# Adjustment of biaxial strain in the (110) plane to set the density of TaNb2AlW4 (P4/mmm)

The biaxial strain in the (110) plane at which TaNb2AlW4 (P4/mmm) has a density of 13.7 g/cm³ (tolerance 0.1 g/cm³) is determined from a series of PET-MAD-S 1.6 calculations with UPET. Calculations are available only at 0, +1.2, +2.4 and +3.6 %.

An initial calculation at 0 % gives 14.2 g/cm³. It is known that stretching a crystal usually lowers its density. As the value so far is too high, the search continued with +2.4 %. The result was 13.9 g/cm³.

The straight line through the previous two results meets the target at roughly +4.0 %, so the next run is at +3.6 %, the closest setting available. It gives 13.7 g/cm³. This is within the tolerance of the target, and the search ends.